Among 13 crystals that contain zinc, a crystal with an effective electron mass of 0.242 mₑ is sought, within a tolerance of 0.008 mₑ. Each candidate is calculated in turn, with AM05 in SIESTA 5.4.2.

The candidates and their band gap, as obtained in earlier calculations, are as follows.

| candidate | structure | band gap (eV) |
|---|---|---|
| Zn5CdO6 | Cm | 0.6 |
| Zn4SiGeO8 | P3m1 | 2.0 |
| V2ZnCdO7 | C2 | 2.4 |
| Ca3ZnO4 | Cmmm | 3.1 |
| Mg2Zn5CdO8 | Pm | 0.9 |
| Zn2HgS3 | P3m1 | 0.8 |
| Mg3ZnTe2SeS | Pm | 1.4 |
| MgZn4Se2S3 | R3m | 1.7 |
| Mg3Zn5O8 | Pm | 1.4 |
| MgZn3Te2SeS | Pm | 1.1 |
| MgZnO2 | R3m | 1.8 |
| MgZnSnO4 | Imma | 0.9 |
| Mg3ZnTe3Se | R3m | 1.9 |

The choice is guided by a trend seen in earlier results for crystals that contain zinc: where the band gap is larger, the effective electron mass is mostly larger as well. For Zn2HgS3, the first candidate, the calculation gave 0.113 mₑ. The value lies below the target. The next calculation was for Mg2Zn5CdO8, which has a larger band gap (0.9 eV), and the result was 0.184 mₑ. As the value is too low, the search moved to a larger band gap, choosing MgZn3Te2SeS (1.1 eV). The calculation gave 0.130 mₑ. Against expectation, MgZn3Te2SeS gave a result further from the target. The band gap does not account for everything, and the search goes on. As the value is too low, the search moved to a larger band gap, choosing Mg3ZnTe2SeS (1.4 eV). The calculation gave 0.193 mₑ. Drawing a straight line through the previous two results pointed to a band gap of about 1.6 eV. Among those left, MgZn4Se2S3 (1.7 eV) was closest. Its result was 0.150 mₑ. For MgZn4Se2S3, the result moved in the wrong direction. This shows that the band gap is not all that matters. The search continues with the remaining candidates. As the value is too low, the search moved to a larger band gap, choosing MgZnO2 (1.8 eV). The calculation gave 0.244 mₑ. This identifies the crystal in question, and no further candidates were examined.